## Searching over pressure for a target lattice parameter a in CO2 (rutile)

The task is to find the pressure at which CO2 (rutile) has a lattice parameter a of 4.092 Å. A result within 0.040 Å counts. We use rVV10 in VASP 6.6.1. We can only run the calculation at a fixed set of settings. These are 0, 2, 4 and 6 GPa.

Run one, at 4 GPa, gives 3.907 Å. We are too low at the moment. Recall that pressure usually shortens the lattice parameters. This points us to 0 GPa, which gives 4.204 Å.

A linear estimate gives about 1.5 GPa. We pick 2 GPa, the closest available setting. The run gives 4.010 Å. No setting reaches the target. The target of 4.092 Å lies between the results for 0 GPa and 2 GPa, which are neighbours, but neither is within the tolerance. The closest is 2 GPa, with 4.010 Å. A straight line between the two results reaches the target at about 1.2 GPa.